Which pressure brings the mean nearest-neighbour distance of VN (P4/nmm) to 2.0474 Å, within 0.0005 Å? Calculations with SevenNet-l3i5 in SevenNet 0.13.0 can answer this. Calculations can only be run at the following settings: 0, 2, 4 and 8 GPa.

At 0 GPa, the calculation gives 2.0503 Å.
At this point the result is too high. It is known that pressure usually brings the atoms closer together, so the search moves to 2 GPa. This gives 2.0490 Å.
Linearly, the target would be reached at about 4.5 GPa. The nearest setting available is 4 GPa, and it yields 2.0477 Å.
This agrees with 2.0474 Å within the tolerance, so no further runs are needed.